The target is a mean nearest-neighbour distance of 2.5448 Å ± 0.0007 Å for Bi2SeO2 (I4/mmm). The required strain along [001] under uniaxial stress is found from PBE+D3(BJ) runs in CP2K 2026.2. Calculations are available only at 0, +1.5, +3 and +4.5 %.

At 0 %, the result is 2.5315 Å.

The value is too low. Since stretching a crystal usually moves its atoms apart, the next setting is +1.5 %, which gives 2.5358 Å.

The last two results, joined by a straight line, meet the target near +4.6 %. At +4.5 %, the closest available setting, the value is 2.5450 Å.

With this result within tolerance, the search for 2.5448 Å ends.